Using HSE06@PBE in GPAW, we look for the pressure that brings the minimum direct gap of CaS (rock salt) to 4.35 eV, allowing a tolerance of 0.01 eV. The structures used here had previously been relaxed with PBEsol. No settings other than 0, 1, 2 and 3 GPa were considered in the runs.

The search opens with a run at 0 GPa, which gives 4.41 eV.

A value that is too high at the very end of the range leaves only one direction open. The search accordingly moves to 1 GPa, where the result is 4.38 eV.

From a linear estimate based on the last two runs, the target should lie near 2.0 GPa. A run at the nearest available setting, 2 GPa, gives 4.35 eV.

That result is close enough to the target, so no further runs are needed. In total the search took three runs.